# Worked exercise: searching germanium-doped crystals for a given substitution energy

Among 13 germanium-doped crystals, one with a substitution energy of 4.68 eV, within 0.20 eV, is to be found. Candidates are calculated one by one with PBE in VASP.

Earlier calculations give the distance to the site's neighbours of each candidate, listed in the table below.

| candidate | crystal structure | defect | mean distance to neighbours (Å) |
|---|---|---|---|
| GaIn2P3 | P3m1 | Ge-doped, cell of 24 atoms | 2.43 |
| Al6Sb2As3P | Cm | Ge-doped, cell of 24 atoms | 2.45 |
| Mg4Si3SnN8 | C2 | Ge-doped, cell of 32 atoms | 1.90 |
| Al2AsP | R3m | Ge-doped, +1.2% biaxial strain in the (0001) plane, cell of 28 atoms | 2.47 |
| In2BAs2P | I-4m2 | Ge-doped, cell of 30 atoms | 2.69 |
| Ag3AsS4 | P-43m | Ge-doped, cell of 32 atoms | 2.26 |
| LaRuSi | P4/nmm | Ge-doped, cell of 24 atoms | 2.53 |
| MnPtSb | half-Heusler | Ge-doped, cell of 24 atoms | 2.61 |
| TiTa2C3 | C2/m | Ge-doped, −0.75% biaxial strain in the (11-20) plane, cell of 24 atoms | 2.43 |
| KBe2BO3F2 | R32 | Ge-doped, cell of 36 atoms | 1.78 |
| AlW2Si3 | P4mm | Ge-doped, cell of 24 atoms | 2.71 |
| Ga4PN3 | P3m1 | Ge-doped, cell of 32 atoms | 2.37 |
| SiPb | wurtzite | Ge-doped, cell of 36 atoms | 2.49 |

For germanium-doped crystals, earlier results suggest that the substitution energy tends to be lower when the distance to the site's neighbours is larger. We let this guide the search.

1. Starting with Ge-doped LaRuSi, we find a substitution energy of 0.32 eV.
2. Since the value is too low, we look for a smaller distance to the site's neighbours. Ge-doped Mg4Si3SnN8, at 1.90 Å, gives 2.15 eV.
3. The value falls short, which points to a crystal with a smaller distance to the site's neighbours. For Ge-doped KBe2BO3F2 (distance to the site's neighbours 1.78 Å) the calculation yields 4.59 eV.

This crystal meets the requirement, and we stop here after three runs.